Searching among crystals that contain aluminium for a crystal with a chosen density

The aim is to find which of 10 crystals that contain aluminium has a density of 5.200 g/cm³, within 0.200 g/cm³, calculating one candidate at a time with BEEF-vdW in VASP.

For all candidates the mean atomic mass is known in advance, as the table shows.

```
candidate   structure  mean atomic mass (u)
Al2CuAsSe2      I-4m2                 58.40
TaAl3          I4/mmm                 65.47
TaAlRu2       Heusler                102.52
Al4CoCu          C2/m                 38.40
AlCuMo           Imma                 62.16
AlO            I4/mmm                 21.49
Y3AlO           Pm-3m                 61.94
Sr2NbAlO6       Fm-3m                 39.11
TaAl2N3O         Immm                 41.85
Ti3Al4         I4/mmm                 35.93
```

Guiding the choice is a rule from earlier results for crystals that contain aluminium: a higher mean atomic mass mostly comes with a higher density.

For the first candidate, Al4CoCu, the density comes out at 4.625 g/cm³.

Too low. Next is TaAl2N3O, whose mean atomic mass of 41.85 u is higher, with a result of 5.622 g/cm³.

Since the result is above the target, Sr2NbAlO6 is chosen next for its lower mean atomic mass of 39.11 u. Its result is 5.334 g/cm³.

Here the result is within the tolerance around the target 5.200 g/cm³, so this is the crystal sought.